The task is to find, among 13 crystals with the Heusler structure, a crystal with a minimum optical phonon frequency of 157 cm⁻¹, to within 5 cm⁻¹. Each candidate is calculated separately with PBE in VASP.

Earlier calculations give the mean nearest-neighbour distance of each candidate. The table below lists these values.

```
candidate  mean nearest-neighbour distance (Å)
Ni2AuSn                                  2.686
AlNi2Ge                                  2.524
NbAlRu2                                  2.677
Sc2ZnPt                                  2.875
AlFe2W                                   2.535
NiAg2Sn                                  2.824
TiAlRu2                                  2.636
YInAu2                                   3.032
FeRu2Pb                                  2.734
Ti2CdHg                                  2.906
ScZn2Au                                  2.785
V2RuRe                                   2.616
InAg2Au                                  2.913
```

A trend from earlier results guides the choice. Among crystals with the Heusler structure, those whose mean nearest-neighbour distance is larger mostly have a minimum optical phonon frequency that is lower.

We start the search with Ni2AuSn and obtain 126 cm⁻¹. The result falls short of the target. So we look for a smaller mean nearest-neighbour distance and take V2RuRe, with 2.616 Å. Its result is 152 cm⁻¹. The result lies within the tolerance, so we have found the crystal we wanted after two runs.